Problem: find the biaxial strain in the (001) plane at which the density of KTaO3 (cubic perovskite) reaches 7.421 g/cm³ within 0.030 g/cm³. The density is calculated with PBEsol in SIESTA. Calculations are available only at the following settings: -3.6, -2.4, -1.2 and 0 %.

The search begins at 0 %, where the value obtained is 7.049 g/cm³. It is known that stretching a crystal usually lowers its density. With the present value too low, the next run uses −2.4 % and gives 7.337 g/cm³. The linear estimate based on the last two runs is −3.1 %. At −3.6 %, the nearest setting available, the result is 7.484 g/cm³. Settings −3.6 % and −2.4 % are adjacent, and the target 7.421 g/cm³ falls between their results. Neither lies within the tolerance. Closest setting: −3.6 %, with 7.484 g/cm³. Estimated setting for the target, by linear interpolation: about −3.1 %.

All runs described above are listed below in the order in which they were made.

| strain (%) | density (g/cm³) |
|---|---|
| 0 | 7.049 |
| −2.4 | 7.337 |
| −3.6 | 7.484 |